Search for the biaxial strain in the (001) plane that sets the band gap of SnO2 (rutile)

This section searches for the biaxial strain in the (001) plane that gives SnO2 (rutile) a band gap of 0.47 eV, with a tolerance of 0.01 eV. All runs use PBEsol, as implemented in FLEUR. The geometries were taken from an earlier relaxation with PBE. Calculations are available only at 0, +0.5, +1 and +1.5 %.

The first run, at 0 %, gives 0.55 eV. With the extreme setting already giving too high a value, only settings in one direction are left to test. Next is +0.5 %, with a result of 0.51 eV.

From a linear estimate through the last two points, the target lies at about +1.00 %. The run at the nearest available setting, +1 %, gives 0.47 eV. The result lies within the tolerance, so the search stops here.